Task: among 8 crystals that contain lanthanum, find one with a band gap of 3.243 eV (tolerance 0.100 eV). Method: PW91, in SIESTA 5.4.2, one candidate per run. Structural relaxation was done separately, with PBEsol.

The table gives the known mean atomic mass of each candidate.

```
candidate             mean atomic mass (u)
La2GaInO6 (R3)                          56
Ba2La2MnO6 (I4/mmm)                     64
LaYO3 (P3m1)                            55
La4Mn3FeSi4 (I-42m)                     74
LaYAl2O6 (P4/mmm)                       38
LaInPt4 (F-43m)                        172
LaYCo4Au4As4 (Pm)                      111
La3Sc2Al2BiO12 (P-4)                    48
```

The choice is guided by earlier results for crystals that contain lanthanum, in which those with a higher mean atomic mass mostly have a smaller band gap.

Run 1, LaYCo4Au4As4: 0.000 eV. Since the last result is too low, the next candidate has a lower mean atomic mass: LaYAl2O6, at 38 u, giving 3.180 eV. The result matches the target 3.243 eV, so this is the crystal looked for. The search stops after two runs.